# Shortest interatomic distance of BaZrO3 (cubic perovskite) as a function of isotropic strain

At which isotropic strain does the shortest interatomic distance of BaZrO3 (cubic perovskite) come to 2.153 Å, within 0.003 Å? The question is addressed by calculations with PBEsol, carried out in the unnamed code. Because the runs were restricted to 0, +0.6, +1.2, +1.8, +2.4 and +3 %, intermediate settings are not considered here.

The first run, at +1.2 %, gives 2.115 Å. Given that stretching the lattice lengthens the bonds, and that the present value is too low, the setting +1.8 % follows. Its result is 2.128 Å. Drawing a straight line through the two most recent results puts the target near +2.95 %. The closest setting that can be used, +3 %, yields 2.153 Å. That value is acceptable, and the search is complete.